For Ge2SiN4 (I-42d), we search for the biaxial strain in the (001) plane that yields a minimum direct gap of 2.36 eV, allowing a deviation of 0.03 eV. Each trial is a calculation with PBEsol in VASP. A run is possible at each of -2, -1, 0, +1 and +2 %, and these are the only settings we can use.

Starting at 0 %, we obtain 2.68 eV. The value so far lies above the target. Since one run cannot show the direction to go, we try −1 % next and obtain 2.82 eV. A straight line through the last two runs reaches the target at about +2.3 %. The nearest available setting is +2 %, and there the result is 2.37 eV. The result is close enough to the target value of 2.36 eV to fall within the tolerance, and the search is complete after three runs.